## Which of the crystals that contain silicon has the wanted density

Task: among 9 crystals that contain silicon, find one with a density of 3.2 g/cm³, within 0.2 g/cm³. The density is calculated one candidate at a time with PBEsol in the unnamed plane-wave code. The mean atomic mass is already known for every candidate:

```
candidate         mean atomic mass (u)
SiSn6C5 (Cm)                     66.70
Re2Si (P6_3/mmc)                133.50
ZrTiSi2 (P2_1/m)                 48.82
HfSi2GeO8 (P2_1)                 36.27
Ni3PtSi8 (Cmmm)                  49.65
SiPbP2 (I-42d)                   74.31
Ti3Si (Pmmn)                     42.92
Al2SiO5 (Cmcm)                   20.26
Co2Ni2SiGe3 (Pm)                 60.15
```

For crystals that contain silicon, a higher mean atomic mass has mostly come with a higher density in earlier results, and the choice uses this.

ZrTiSi2 comes first, with a density of 5.1 g/cm³. The last result is above the target, so the search moves to a lower mean atomic mass. Ti3Si, with 42.92 u, gives 4.7 g/cm³. Above target, so HfSi2GeO8 is chosen for its lower mean atomic mass of 36.27 u. It yields 3.3 g/cm³. The search ends here, after three runs. This crystal is the one sought.